The target was a density of 4.01 g/cm³, with a tolerance of 0.05 g/cm³, and the candidates were 9 crystals of space group R3m that contain phosphorus. Each run used r2SCAN in VASP and covered a single candidate.

The known mean atomic mass of each candidate is given below.

| candidate | mean atomic mass (u) |
|---|---|
| Ga7Sb3P4 | 69.8 |
| Ga7Sb2P5 | 63.3 |
| CdRuP2 | 68.9 |
| Al3InSb2P2 | 62.7 |
| AlGaAsP | 50.7 |
| GaIn2As2P5 | 60.4 |
| Fe3PO7 | 28.2 |
| Al2Ga5Sb4P3 | 70.2 |
| InBSbP | 69.6 |

Among crystals of space group R3m that contain phosphorus, earlier results showed that the density was mostly higher where the mean atomic mass was higher. The search followed this trend.

The search started with AlGaAsP. Its density was 3.90 g/cm³. Since the value was below the target, the search moved to a higher mean atomic mass with Al3InSb2P2, at 62.7 u, which gave 3.98 g/cm³. The value was close enough to 4.01 g/cm³, and the search stopped with this crystal.